Here the pressure serves as the setting to be tuned. The goal is a lattice parameter a of 5.038 Å for HfTi3Si2Ge2 (Pm), within 0.003 Å, as calculated with LDA in SIESTA. Runs could be carried out at 0, 1.5, 3, 4.5 and 6 GPa and at no other setting.

At 1.5 GPa, the result is 5.050 Å. The value obtained so far was too high. It is known that pressure usually shortens the lattice parameters. The next run therefore used 3 GPa, on the side this points to. It gave 5.036 Å. The run at 3 GPa gives 5.036 Å, which meets the target. In total, two runs were needed.